Here the strain along [010] under uniaxial stress is varied until the calculated minimum direct gap of PbO (Pbcm) lies within 0.004 eV of 1.955 eV. All runs use optB88-vdW in SIESTA 5.4.2. Calculations are limited to a fixed set of settings, namely -1, 0, +1 and +2 %.

At 0 %, the starting point, the result is 1.931 eV. Because the result is too low and one run cannot tell which way to go, +2 % is tried as a second setting, giving 1.978 eV.

From the last two points, a linear estimate places the target at roughly +1.0 %. The run at +1 %, the closest setting on offer, returns 1.953 eV. After three runs, the setting +1 % gives 1.953 eV, close enough to 1.955 eV to end the search.

The table below lists every run described above, in the order in which it was made.

```
strain (%)  minimum direct gap (eV)
0                             1.931
2                             1.978
1                             1.953
```